Which of the crystals that contain lanthanum meets the formation energy target

Target: a formation energy of −3.0692 eV/atom, within 0.1000 eV/atom, among 13 crystals that contain lanthanum. Calculations run one candidate at a time, with MACE-MPA-0 in MACE. The candidates, with volume per atom as known from earlier calculations:

\begin{tabular}{lr}
\hline
candidate & volume per atom (Å³) \\
\hline
LaAuBiSb (Pmm2) & 27.64 \\
La2GaAgAu4 (R-3m) & 23.04 \\
LaYMgO4 (I4mm) & 13.10 \\
NaLaTi2O6 (Pmm2) & 11.99 \\
KLaHfNbO6 (F-43m) & 13.68 \\
LaAl2 (cubic Laves) & 22.45 \\
La2AlGaS6 (P4/mmm) & 20.78 \\
LaScAl2O6 (P4/mmm) & 10.37 \\
LaSc2BiO6 (P-3m1) & 15.06 \\
LaIn2Ni (Cmmm) & 24.24 \\
La4Se3N2 (Pnnm) & 26.41 \\
LaRh2Ge2 (I4/mmm) & 18.99 \\
LaAuSb2 (P4/nmm) & 26.66 \\
\hline
\end{tabular}

Guide for the choice: in earlier results for crystals that contain lanthanum, volume per atom and formation energy mostly rise together, a larger volume per atom with a higher formation energy.

1. Starting with LaIn2Ni: −0.4422 eV/atom.
2. That is too high, so the next candidate should have a smaller volume per atom: LaScAl2O6, with 10.37 Å³, which gives −3.2258 eV/atom.
3. Linear estimate from the last two results: a volume per atom of about 11.15 Å³. Next is NaLaTi2O6 (11.99 Å³), the closest left, with −3.1944 eV/atom.
4. The last two results give a linear estimate of about 18.45 Å³ for the volume per atom. Among the remaining crystals LaRh2Ge2 is closest, at 18.99 Å³. It gives −0.9206 eV/atom.
5. A straight line through the last two results puts the target at a volume per atom of about 12.38 Å³. Of those left, LaYMgO4 comes nearest (13.10 Å³) and gives −3.2559 eV/atom.
6. A linear estimate from the last two results points to a volume per atom near 13.57 Å³. The closest remaining candidate is KLaHfNbO6, at 13.68 Å³, which gives −3.0650 eV/atom.

Found after six runs: this crystal is within the tolerance of the target value.